To see at which shear strain ε_xy PbS (rock salt) attains an energy above the undeformed crystal of 0.5 meV/atom, within 0.1 meV/atom, we run a sequence of calculations with PBEsol in the unnamed code. We should keep in mind that runs can only be made at the following settings: +0.29, +0.57, +0.86, +1.14, +1.43, +1.71 and +2 %.

We begin at +1.71 % and obtain 1.8 meV/atom. The value so far is too high. Since the energy rises as the crystal is deformed further, the next setting should lie on the side this indicates, and so we take +1.14 %, which gives 0.8 meV/atom.

The last step went the right way but not far enough, so we go on to +0.86 %. This gives 0.5 meV/atom. The result is close enough to the target of 0.5 meV/atom, and no further runs are needed.